Target: a volume per atom of 10.172 Å³ for SiC (zinc blende), within 0.010 Å³. Setting: biaxial strain in the (111) plane. Method: CAM-B3LYP in VASP. Calculations are available only at -0.5, 0, +0.5 and +1 %.

A first run at 0 % yields 10.270 Å³. So far the value is too high. The next setting is -0.5 %, chosen because stretching a crystal usually gives it more volume. It gives 10.177 Å³. The result lies within the tolerance. The search ends after two runs.